### Setting the lattice parameter a of MgSe (rock salt) by variation of pressure

For MgSe (rock salt), the pressure is varied until the lattice parameter a comes to 5.403 Å within 0.007 Å. Method: MACE-MPA-0+D3(BJ), program: MACE 0.3.16. No settings other than 0, 1.5, 3, 4.5 and 6 GPa can be run.

A first run at 0 GPa gives 5.418 Å. Result so far: too high. It is known that pressure usually shortens the lattice parameters. Accordingly, 3 GPa was run next and gave 5.348 Å. The runs at 0 GPa and 3 GPa lie on either side of the target, so 1.5 GPa is tried. 5.381 Å is obtained. Neither 0 GPa nor 1.5 GPa gives a result within the tolerance, although the target of 5.403 Å lies between their results and no setting exists between the two. Closest result: 5.418 Å, for 0 GPa. The target would be reached at about 0.6 GPa on a straight line between the two results.